For Zn3BiP (Pmm2), the biaxial strain in the (001) plane giving a density of 6.72 g/cm³ within 0.01 g/cm³ is located with PBEsol calculations in VASP. The accessible settings are limited to 0, +0.8, +1.6 and +2.4 %.

We start at +0.8 %, which gives 6.68 g/cm³.

The value so far is too low. Since stretching a crystal usually lowers its density, the next setting is 0 %, which gives 6.72 g/cm³.

This lies within tolerance, so the search stops after two runs.